**Finding the share of Ge replaced by Si that gives ZrGe3O8 (P2/m) the wanted density**

Let's find, for ZrGe3O8 (P2/m), the share of Ge replaced by Si at which the density is 5.12 g/cm³, allowing 0.06 g/cm³ either way. The calculations are done with PBEsol in GPAW. Our options for the calculation are 0, 33.3, 66.7 and 100 %. Any answer has to be one of these.

First we try 33.3 %, which gives 5.51 g/cm³.
That's too high, and from one run we can't tell which way to move, so the next run is at 0 %. It gives 5.89 g/cm³.
A linear estimate from the last two runs points to about 67 %. Taking the nearest available setting, 66.7 %, we get 5.09 g/cm³.
That is within the tolerance, so we stop.